### Screening crystals of three elements for a target maximum zone-centre phonon frequency without LO shift

Which of 14 crystals of three elements has a maximum zone-centre phonon frequency without LO shift of 835.92 cm⁻¹, within 20.00 cm⁻¹? To find out, we calculate the maximum zone-centre phonon frequency without LO shift of one candidate after another with LDA in the unnamed plane-wave code.

Previous calculations have established the mean nearest-neighbour distance of each candidate. These values are collected here.

\begin{tabular}{lr}
\hline
candidate & mean nearest-neighbour distance (Å) \\
\hline
Ba2Br2O (Ibam) & 2.77 \\
HfTa2C3 (Immm) & 2.22 \\
TaSiC2 (P6\_3mc) & 1.94 \\
HfGeO4 (F-43m) & 1.76 \\
CdPbTe2 (R-3m) & 3.03 \\
Ti2NiCu (P2\_1/m) & 2.47 \\
Mg4As2Se (P4/mmm) & 2.65 \\
Al2CoNi (P4/mmm) & 2.43 \\
Al2NiCu (Cmmm) & 2.43 \\
ZrSiC2 (P6\_3mc) & 1.94 \\
Ti2NbN3 (C2/m) & 2.10 \\
Sc2SeO2 (I-4m2) & 2.12 \\
LaAsO4 (I4\_1/amd) & 1.81 \\
MgZnO2 (P3m1) & 1.95 \\
\hline
\end{tabular}

Earlier results for crystals of three elements show that those with a larger mean nearest-neighbour distance mostly have a lower maximum zone-centre phonon frequency without LO shift. This guides the choice of the next candidate.

The search begins with Mg4As2Se. Its calculated maximum zone-centre phonon frequency without LO shift is 277.55 cm⁻¹.

That is below the target, so we choose LaAsO4, whose mean nearest-neighbour distance of 1.81 Å is smaller. It gives 848.80 cm⁻¹.

This is within the tolerance: LaAsO4 has a value of 848.80 cm⁻¹.